**Adjusting biaxial strain in the (001) plane to reach a target phonon-limited hole mobility at 300 K normal to the strained plane in BAs (zinc blende)**

The question is at which biaxial strain in the (001) plane the phonon-limited hole mobility at 300 K normal to the strained plane of BAs (zinc blende) reaches 8149.82 cm²/(V s), within 300.00 cm²/(V s). We answer it with PBEsol calculations in Quantum ESPRESSO. The mobility also draws on other calculations: HSE06 bands from VASP, and GGA electron–phonon couplings from Quantum ESPRESSO. For this question, the choice is limited to 0, +0.75, +1.5 and +2.25 %, since those are the only settings at which runs are possible.

Run 1 is at 0 % and yields 2154.96 cm²/(V s).
Starting from an extreme setting, the first result was too low. Settings on that side are exhausted by definition, so we move inward to +1.5 %. The result there is 6225.26 cm²/(V s).
From a linear estimate through the last two points, the target should be reached at roughly +2.21 %. Running at the nearest setting, +2.25 %, gives 7979.02 cm²/(V s).
That meets the target within the tolerance, which ends the search after three runs.

The table below lists all runs described above, in the order in which they were made.

| strain (%) | phonon-limited hole mobility at 300 K normal to the strained plane (cm²/(V s)) |
|---|---|
| 0 | 2154.96 |
| 1.5 | 6225.26 |
| 2.25 | 7979.02 |